# Strain along [001] under uniaxial stress as a control on the volume per atom of WMoC (Pca2_1)

The task is to find the strain along [001] under uniaxial stress at which the volume per atom of WMoC (Pca2_1) reaches 12.20 Å³, within 0.01 Å³, using PBEsol calculations in Quantum ESPRESSO. The available settings were limited to -1.6, -0.8, 0, +0.8 and +1.6 %.

The first run, at 0 %, gives 12.23 Å³.

With the value too high, the choice of the next setting follows from the fact that stretching a crystal usually gives it more volume. It is -0.8 %, with a result of 12.20 Å³. Here the target of 12.20 Å³ is met within the tolerance, after two runs in total.